Using SIESTA with PBEsol, we calculate the effective hole mass of 12 crystals of space group Imm2 one at a time, until one reaches 1.5 mₑ within 0.1 mₑ. Before starting, it helps to recall the band gap of the candidates, known from earlier calculations:

```
candidate    band gap (eV)
ZrHfTi2O8            2.300
Si7Ge3               0.356
Mg3Zn4O7             1.698
Zr2HfNi3Sn3          0.517
YScAl3N5             0.890
YAl2InO6             2.209
HfTi2Ni3Sn3          0.467
YScInN3              1.093
Y2Sc2Ga3N7           0.922
AlIn2As3             0.386
Ta3N5                1.324
Ga2InAs2P            0.442
```

Among crystals of space group Imm2, a larger band gap has mostly gone together with a larger effective hole mass in earlier results. This helps us decide which candidate to try next. The first candidate is Zr2HfNi3Sn3, and its effective hole mass comes out as 0.6 mₑ. That lies below the target, so we look for a larger band gap. The choice is Mg3Zn4O7, whose band gap is 1.698 eV, and the result is 1.2 mₑ. From a linear estimate based on the last two runs, the target should lie at a band gap near 2.288 eV. The closest candidate left is ZrHfTi2O8, with 2.300 eV. Its result is 2.1 mₑ. Since the value is too high, the next candidate should have a smaller band gap. We take YAl2InO6, with 2.209 eV, which gives 1.5 mₑ. With this, the target of 1.5 mₑ is met, and the search among the crystals ends.